Target mean nearest-neighbour distance of PdPtSi (Amm2): search over the strain along [100] under uniaxial stress

This search seeks the strain along [100] under uniaxial stress for which the mean nearest-neighbour distance of PdPtSi (Amm2) equals 2.4518 Å within 0.0010 Å. All runs are PBEsol calculations in GPAW 26.7.0. Only the settings -1.5, 0, +1.5 and +3 % are available for calculation.

Run 1 is at 0 % and gives 2.4457 Å. The value is too low. The direction is not yet known, so a further run is made at -1.5 %. It yields 2.4525 Å. The deviation from 2.4518 Å is within the tolerance. In total, the search took two runs. An interpolation between the runs gives about -1.35 % for exactly 2.4518 Å.